Biaxial strain in the (100) plane and the strain normal to the plane of Ti8N5 (P-4m2)

The task is to find the biaxial strain in the (100) plane that brings the strain normal to the plane of Ti8N5 (P-4m2) to 1.019 %. A deviation of up to 0.100 % is accepted. We use r2SCAN in VASP. The available settings are -1.5, -0.75, +0.75 and +1.5 %. No others can be used.

First, a run at +0.75 %. It gives -0.665 %.

The value so far is too low. It is known that a crystal that is stretched in a plane usually gets thinner across it. The next run therefore used -0.75 % and gave 0.748 %.

The direction was right, the step too short. A run at -1.5 % goes further and gives 1.485 %.

The search ends without a match. The settings -1.5 % and -0.75 % are neighbours, and the target of 1.019 % lies between their results. Neither result is within the tolerance. The closest is -0.75 %, with 0.748 %. A straight line between the two results reaches the target at about -1.03 %.